Finding the share of Co replaced by Cu that gives YCo5 (P6/mmm) its desired density of states near the Fermi level

At which share of Co replaced by Cu does the density of states near the Fermi level of YCo5 (P6/mmm) reach 1.33 states/eV per atom, within 0.01 states/eV per atom? Calculations with PBEsol in VASP are used to answer this question. Within this study, a crystal can be computed at 0, 3.33, 6.67 and 10 % only.

A first calculation at 0 % yields 1.46 states/eV per atom. With the extreme setting of the first run giving too high a result, every remaining candidate lay on a single side of it. Of these, 3.33 % was tried next, and the calculation returned 1.40 states/eV per atom. Drawing a straight line through the last two points places the target near 7.2 %. The run is made at 6.67 %, the nearest possible setting, and returns 1.35 states/eV per atom. The change was in the right sense but too small, and the search proceeds further, to 10 %, where the result is 1.33 states/eV per atom. The result falls within the tolerance, which concludes the search.